Which of these 8 crystals of space group P3 has a formation energy of -1.837 eV/atom, within 0.002 eV/atom? I calculated the formation energy with LDA in GPAW 26.7.0, one candidate at a time. The candidates, with their known mean atomic mass:

```
candidate    mean atomic mass (u)
CsRb3WSeO6                  62.34
Cs4WTeO6                    78.26
Cs2Rb2WSeO6                 66.30
Rb4WSeO6                    58.39
Cs4WSO6                     70.29
Al5GaAsPN4                  30.55
Cs3RbWSeO6                  70.25
Cs4WSeO6                    74.20
```

For crystals of space group P3, earlier results point to a pattern: a higher mean atomic mass usually comes with a lower formation energy. That is what I went by here.

I started with Cs4WSeO6, which gives -1.856 eV/atom.

To bring the value up I chose Cs4WSO6, with a lower mean atomic mass (70.29 u). It gives -2.001 eV/atom.

Cs4WSO6 broke the rule of thumb, moving away from the target, so mean atomic mass is only a rough guide. The search continued. Since the result is below the target, I picked CsRb3WSeO6, with a lower mean atomic mass of 62.34 u. Its result is -1.836 eV/atom.

This crystal is the match, and the search is finished after three runs.